The band gap of 16 crystals that contain zinc is calculated one candidate at a time, with PBE in CP2K, until one reaches 1.141 eV within 0.100 eV. Structures were relaxed beforehand with LDA. Known mean atomic mass of the candidates:

```json
[
  {"candidate": "LuZn3As2P (P-6m2)", "mean atomic mass (u)": 78.85},
  {"candidate": "ZnAlGaO4 (R3m)", "mean atomic mass (u)": 32.30},
  {"candidate": "ZnCo2Ag (C2/m)", "mean atomic mass (u)": 72.78},
  {"candidate": "ZnCdF4 (Cmmm)", "mean atomic mass (u)": 42.30},
  {"candidate": "Mn6ZnInN2 (P4/mmm)", "mean atomic mass (u)": 53.78},
  {"candidate": "Zn3Cd2Se2S3 (R3m)", "mean atomic mass (u)": 67.51},
  {"candidate": "Ti4ZnSnN2 (P-6m2)", "mean atomic mass (u)": 50.45},
  {"candidate": "Zn2AlGa2InO8 (Pm)", "mean atomic mass (u)": 38.57},
  {"candidate": "Mg3Zn4CdS8 (Pm)", "mean atomic mass (u)": 43.96},
  {"candidate": "CsZnBP2O8 (P-1)", "mean atomic mass (u)": 30.70},
  {"candidate": "ZnCuF4 (Cmmm)", "mean atomic mass (u)": 34.15},
  {"candidate": "Zn8SeS7 (P3m1)", "mean atomic mass (u)": 51.65},
  {"candidate": "MgZnO2 (Imma)", "mean atomic mass (u)": 30.42},
  {"candidate": "ZnCo2Au (C2/m)", "mean atomic mass (u)": 95.05},
  {"candidate": "ZnCdW2O8 (P2)", "mean atomic mass (u)": 56.12},
  {"candidate": "MgZnO2 (P4/mmm)", "mean atomic mass (u)": 30.42}
]
```

Earlier results for crystals that contain zinc show that a higher mean atomic mass mostly goes with a smaller band gap. This guides the choice of candidates.

Starting with MgZnO2 (Imma) gives a band gap of 1.944 eV.

This is too high, so the next candidate has a higher mean atomic mass: ZnCdF4, with 42.30 u. It gives 3.034 eV.

The rule of thumb fails for ZnCdF4, whose result lies further from the target. The mean atomic mass is not the only factor. Since the result lies above the target, we turn to a crystal with a higher mean atomic mass, namely Zn3Cd2Se2S3 (67.51 u), which yields 1.223 eV.

That is close enough to the target, and this crystal is the one looked for.